Among 11 crystals that contain magnesium, I searched for one with a shear modulus of 92 GPa, to within 3 GPa, calculating candidates one by one with PBEsol in VASP.

The mean nearest-neighbour distance of each candidate is known from earlier calculations:

```
candidate           mean nearest-neighbour distance (Å)
Mg2TeSe (Pmn2_1)                                 2.6250
MgScHC (P4/mmm)                                  2.1542
Mg4GeSnO8 (P2/m)                                 1.9834
MgAl2O4 (R3m)                                    1.8683
Mg3Te2Se (I-4m2)                                 2.6902
MgAg6Cl8 (Fm-3m)                                 2.6218
Li2MgAg (P4/mmm)                                 2.8583
Mg3Sn (Cu3Au type)                               3.1429
Mg4CdO5 (Immm)                                   2.1020
Mg2ZnCdO4 (Pm)                                   1.9896
MgTiS3 (R-3)                                     2.4028
```

Among crystals that contain magnesium, a larger mean nearest-neighbour distance has mostly gone with a lower shear modulus in earlier results, so I let that guide which candidate to try.

The first run, on MgAl2O4, gives 104 GPa. To bring the value down I go to a larger mean nearest-neighbour distance: Mg2ZnCdO4 at 1.9896 Å gives 35 GPa. Going by a straight line through the last two results, the target lies near a mean nearest-neighbour distance of 1.8894 Å. The closest remaining candidate is Mg4GeSnO8, at 1.9834 Å, which gives 91 GPa. I stopped here, since this crystal fits the target of 92 GPa.